**In3Ni2 (P-3m1): finding the right pressure for a target volume per atom**

So for In3Ni2 (P-3m1), we're looking for the pressure where the volume per atom comes out at 16.2 Å³, within 0.1 Å³. The runs are PBEsol, done in VASP 6.6.1. We can't pick any setting we like. We can run at 0, 3, 6 and 9 GPa, and only there.

First run: 0 GPa. Result: 17.3 Å³. Right now we are too high. Here is the physics: pressure lowers the volume per atom. That points to 3 GPa. The result is 16.9 Å³. A linear estimate from the last two runs says about 8.2 GPa. Closest available is 9 GPa. It gives 16.2 Å³. 16.2 Å³ at 9 GPa. That's close enough to 16.2 Å³, and we stop after three runs.